### Biaxial strain in the (100) plane as a control parameter for the density of W2Mo2Te5Se2S (Cm)

Calculations at the r2SCAN+rVV10 level with the unnamed plane-wave code were used to find the biaxial strain in the (100) plane for which the density of W2Mo2Te5Se2S (Cm) equals 7.91 g/cm³ to within 0.03 g/cm³. Only the settings -2.4, -1.2, 0, +1.2 and +2.4 % could be sampled in the calculations.

The first calculation, performed at 0 %, yielded 8.18 g/cm³. The value obtained so far was too high. Since stretching a crystal usually lowers its density, the search moved to +1.2 %, which gave 8.04 g/cm³. A linear estimate from the previous two runs suggests +2.3 %. Accordingly, +2.4 % was chosen as the nearest available setting, yielding 7.90 g/cm³. This is within the tolerance, and the search was therefore ended.